The strain along [0001] under uniaxial stress at which the minimum direct gap of TeO3 (R-3c) reaches 3.388 eV, within 0.020 eV, is determined from calculations with RS-DDH in VASP 6.6.1. The crystal structures were relaxed beforehand with r2SCAN. Only the settings -1.5, 0, +1.5 and +3 % could be sampled in the runs.

At +3 %, a value of 2.964 eV is obtained.

Since the value at the extreme setting used first was too low, the search was continued on the only remaining side, with +1.5 %. A value of 3.124 eV was obtained.

A linear estimate from the last two runs places the target at about −1.0 %. The calculation is therefore performed at −1.5 %, the closest available setting, and yields 3.382 eV.

This result meets the target within the tolerance. The search was accordingly concluded, three runs having been made in all.